For Rb2O (antifluorite) I look for the pressure that brings the minimum direct gap to 2.53 eV within 0.01 eV. The runs are SCAN calculations done in VASP. Calculations can be done at 0, 0.5, 1, 1.5 and 2 GPa and at no other settings.

The run at 0 GPa comes first and gives 2.45 eV. I began at an extreme setting, and the value came out too low. That leaves the settings on a single side, and of these I take 1 GPa next. The result is 2.61 eV. The linear estimate through the last two points is 0.50 GPa. Taking the nearest available setting, 0.5 GPa, I obtain 2.53 eV. This meets the target of 2.53 eV within the tolerance, so no further run is needed.